At what biaxial strain in the (010) plane does Y2HfTiO7 (Cm) reach an effective hole mass of 1.48 mₑ, to within 0.01 mₑ? Calculations with PBEsol in GPAW 26.7.0 can settle this. Before these calculations, the structures had been relaxed with a different method, PBE. Only the following settings are available for the runs: -3, -2, -1 and 0 %.

The first run, at 0 %, gives 1.55 mₑ. Too high on the first try, and that try was already at one end of the range. So the remaining candidates all lie on one side, and the next run uses -1 %, giving 1.48 mₑ. That meets the target within the tolerance, and the search ends here.